At which share of Se replaced by S does the lattice parameter a of Ga2AgAsSe2 (I-4m2) come to 5.750 Å, within 0.009 Å? The search answers this with PET-OMat-S calculations in UPET 0.3.1. Calculations are available only at 0, 25, 50, 75 and 100 %.

The search starts at 50 %. The result is 5.651 Å.

The value so far is below the target. The direction of change is not yet known. A second run at 0 % gives 5.748 Å. The result matches the target of 5.750 Å within the tolerance. No further run is needed.